Finding the strain along [110] under uniaxial stress that gives CsPbBr3 (cubic perovskite) a target volume per atom

The question here is at which strain along [110] under uniaxial stress the volume per atom of CsPbBr3 (cubic perovskite) reaches 40.66 Å³, within 0.03 Å³, and we answer it with PBEsol calculations in VASP. The settings open to us are -3, -1.5, 0, +1.5 and +3 %, and no runs are possible in between.

Starting from −3 %, the result is 40.09 Å³.

Our current value is too low. Physics points the way here: stretching a crystal usually gives it more volume. Following that, we moved to 0 % and obtained 40.37 Å³.

The linear estimate from the last two runs is about +3.1 %. The closest setting we can use is +3 %, which yields 40.64 Å³.

This lies within the tolerance of the target, so the search ends here, after three runs.